### Searching crystals that contain scandium for a given bulk modulus

Take 9 crystals that contain scandium. We're looking for a bulk modulus of 193.68 GPa, to within 5.00 GPa. We compute one candidate at a time, with PET-MAD-S 1.6 in UPET 0.3.1. First, the volume per atom of each candidate. These come from earlier calculations.

| candidate | structure | volume per atom (Å³) |
|---|---|---|
| YSc4AlIn2N8 | C2/m | 11.74 |
| YSc2InN4 | R3m | 12.41 |
| YScAlInN4 | Pm | 11.68 |
| ScInO3 | P6_3/mmc | 12.78 |
| Sc4AlN5 | R-3m | 10.65 |
| CsRbNaScF6 | P4/nmm | 16.39 |
| Sc5AlN6 | P2/m | 10.79 |
| ScZn2Se3F | P-6m2 | 17.62 |
| ScAl2InN4 | P2/m | 10.04 |

In crystals that contain scandium, earlier results link the two the other way round. A larger volume per atom mostly means a lower bulk modulus. We let that steer the choice.

First candidate: ScInO3. Result: 167.24 GPa. Too low. So next we want a smaller volume per atom. That's YScAlInN4, at 11.68 Å³. It gives 193.13 GPa. This crystal fits. The search ends here.